This section describes a search for the biaxial strain in the (001) plane that brings the density of Sn (I4_1/amd) to 7.28 g/cm³, within 0.01 g/cm³. All runs use PET-OMAD-S in UPET. Calculations are available only at the following settings: 0, +0.8, +1.6 and +2.4 %.

A first calculation is carried out at 0 %. It gives 7.36 g/cm³. At this stage the result is too high. It is known that stretching a crystal usually lowers its density. The search therefore moves to +1.6 %, where the calculated value is 7.20 g/cm³. From the last two points, a linear estimate puts the target at roughly +0.80 %. Using +0.8 %, the nearest available setting, the calculation gives 7.28 g/cm³. This is sufficiently close to 7.28 g/cm³, and the search concludes at this point.